# Searching films that contain copper for a target work function

The target is a work function of 4.231 eV, within 0.030 eV, and the candidates are 11 films that contain copper. Calculations with PBE in GPAW are run for one candidate after another.

For each candidate, the mean nearest-neighbour distance is already known from previous calculations and is listed below.

| candidate | crystal structure | film | mean nearest-neighbour distance (Å) |
|---|---|---|---|
| ZnCu2(100) | C2/m | 15.7 Å | 2.56 |
| CoCuGe2(100) | Pmn2_1 | 7.1 Å | 2.35 |
| InCu2Au2Sn(001) | – | 13 Å, In at the surface | 2.75 |
| AlCu(111) | – | 8 Å, Al at the surface | 2.57 |
| CuAg2Sn(010) | P2_1/m | 7.0 Å | 2.78 |
| YCu(110) | – | 7 Å, Y at the surface | 2.93 |
| Cu2Sb(100) | P4/nmm | 4.0 Å | 2.53 |
| Cu3AuSn4(10-10) | P-3m1 | 11.0 Å | 2.63 |
| In4CuAg(100) | I422 | 6.9 Å | 2.79 |
| CuO(101) | P4_2/mmc | 10.3 Å | 1.91 |
| CoCuSi2(010) | – | 12 Å, Cu at the surface | 2.32 |

Earlier results for films that contain copper show that those with a larger mean nearest-neighbour distance mostly have a smaller work function. The next candidate is chosen with this in mind.

Starting with Cu2Sb(100), the calculated work function is 4.784 eV.

Since the value is too high, a candidate with a larger mean nearest-neighbour distance is chosen next. This is In4CuAg(100), whose mean nearest-neighbour distance is 2.79 Å, and its result is 4.022 eV.

From the last two points, a straight line predicts a mean nearest-neighbour distance of roughly 2.72 Å. The nearest remaining crystal is InCu2Au2Sn(001), with 2.75 Å. It yields 4.213 eV.

This value matches 4.231 eV within the tolerance, so this crystal is the one that was looked for.